Search for a chosen minimum direct gap among crystals that contain silver

Calculations with HSE06@PBE in GPAW 26.7.0 search 13 crystals that contain silver for a minimum direct gap of 2.57 eV, within 0.09 eV. One candidate is calculated at a time. Structure relaxation was done earlier, with rev-vdW-DF2. Each candidate's mean atomic mass is known beforehand, as listed below.

| candidate | structure | mean atomic mass (u) |
|---|---|---|
| LaAgNCl | R3m | 74.06 |
| GaAgBr2Cl2 | C2/m | 68.05 |
| InAgBrCl | Amm2 | 84.51 |
| AgBiS2 | P3m1 | 95.24 |
| Ag2PbBiI | P3m1 | 151.76 |
| AgPO3 | R3m | 37.37 |
| Ag2PbPI | P3m1 | 116.16 |
| AgBiSCl2 | Cmcm | 83.96 |
| AgBiCl2O | Cmcm | 80.75 |
| Ag2PbAsI | P3m1 | 124.95 |
| AgCl | Cmcm | 71.66 |
| AgBiHN | R3m | 82.97 |
| AgBiNCl | R3m | 91.58 |

The search was guided by earlier results for crystals that contain silver. In these, the minimum direct gap is mostly smaller where the mean atomic mass is higher. The first candidate is Ag2PbBiI. Its minimum direct gap is 0.86 eV. The result is too low. The next crystal, AgBiS2, has a lower mean atomic mass of 95.24 u. It yields 2.44 eV. By a linear estimate, the target lies at a mean atomic mass of about 90.59 u. The nearest candidate left is AgBiNCl (91.58 u). It gives 2.12 eV. The result for AgBiNCl goes against the rule of thumb. It lies further from the target. Factors other than the mean atomic mass matter as well. The search goes on. Since the result is too low, AgBiCl2O follows, its mean atomic mass being lower at 80.75 u. It gives 2.64 eV. This is the crystal that was looked for. No further crystals were checked.